The question is which share of Ti replaced by Zr brings the mean nearest-neighbour distance of TiSe2 (single layer) to 2.595 Å, within 0.006 Å. Calculations with RPBE in the unnamed code answer it. The set of possible settings is limited to 0, 33.3, 66.7 and 100 %.

Starting at 66.7 % yields 2.639 Å. That is too high. The direction is not yet clear, so a second run follows at 0 %. It gives 2.585 Å. Results at 0 % and 66.7 % enclose the target. The search moves to 33.3 %, which gives 2.613 Å. The results for 0 % and 33.3 % straddle 2.595 Å. These settings are neighbours. Neither result is close enough. 0 % gives the nearest value, 2.585 Å. A straight line between the two results meets the target near 12 %.